### Finding the share of Te replaced by Se that gives CdSnPbTe3 (Cm) its wanted formation energy

For CdSnPbTe3 (Cm), we search for the share of Te replaced by Se that brings the formation energy to -0.30 eV/atom, within 0.01 eV/atom. Each run uses PBEsol in VASP 6.6.1. The available runs use 0, 33.3, 66.7, 83.3 and 100 %, and nothing lies in between.

The first run, at 33.3 %, gives -0.34 eV/atom.

Too low, and with only one run we cannot yet choose a direction. At 0 %, the second run yields -0.30 eV/atom. The result falls within the tolerance, which completes the search.